PBEsol calculations in VASP locate the biaxial strain in the (001) plane that gives NaBiS2 (I4_1/amd) a minimum direct gap of 0.85 eV, within 0.01 eV. The available runs cover -2, -1, 0, +1 and +2 % and no settings in between.

The search begins at 0 %, which gives 0.91 eV. The value exceeds the target. A single run gives no direction, so we try +2 % next and get 0.96 eV. The linear estimate from the last two runs puts the target near -2.4 %. We run the closest setting, -2 %, and get 0.84 eV. That result meets the tolerance, and the search ends after three runs.